For Ta3AlCo8 (R3m), the aim is a volume per atom of 12.363 Å³, within 0.050 Å³, and the pressure needed for it is sought through calculations with PBE in GPAW 26.7.0. Runs could be performed at 0, 5, 10 and 15 GPa and at no other settings.

At 0 GPa, the first run yields 12.513 Å³. The value so far was too high. Since pressure lowers the volume per atom, the next run moved to 10 GPa, which gave 12.019 Å³. Drawing a straight line through the last two results puts the target near 3.0 GPa, so the next run is at 5 GPa, the closest setting available. It gives 12.252 Å³. In the end, none of the available settings is suitable. The target of 12.363 Å³ sits between the results of 0 GPa and 5 GPa, neither of which is close enough. The best available is 5 GPa, at 12.252 Å³, while linear interpolation points to about 2.9 GPa.

For reference, the following table gathers every run described above in the sequence in which it was made.

<table>
<tr><th>pressure (GPa)</th><th>volume per atom (Å³)</th></tr>
<tr><td>0</td><td>12.513</td></tr>
<tr><td>10</td><td>12.019</td></tr>
<tr><td>5</td><td>12.252</td></tr>
</table>